**Finding the biaxial strain in the (100) plane that gives SiO2 (rutile) a set strain normal to the plane**

Task: find the biaxial strain in the (100) plane at which the strain normal to the plane of SiO2 (rutile) reaches -0.888 % within 0.200 %, using PBEsol calculations in VASP. Only the settings -2, -1, +1 and +2 % are available for runs.

The run at -2 % comes out at 1.894 %. Because a crystal that is stretched in a plane usually gets thinner across it, a value that is too high calls for -1 %. Result: 0.932 %.

A linear estimate puts the target at about +0.9 %, so +1 % is next and gives -0.870 %. The result is close enough to -0.888 %, so the search is complete after three runs.